Exercise: the volume per atom of AlFe3 (Fm-3m) as a function of the pressure

The task in this exercise is to find the pressure that brings the volume per atom of AlFe3 (Fm-3m) to 11.05 Å³, to within 0.03 Å³, using PBEsol as implemented in VASP. Calculations are available only at the following settings: 0, 2.5, 5 and 10 GPa.

At 0 GPa, the first result is 11.34 Å³.

Physics tells us that pressure lowers the volume per atom. With the current value too high, the search moves to 5 GPa, which gives 11.06 Å³. This is within the tolerance, so the search ends.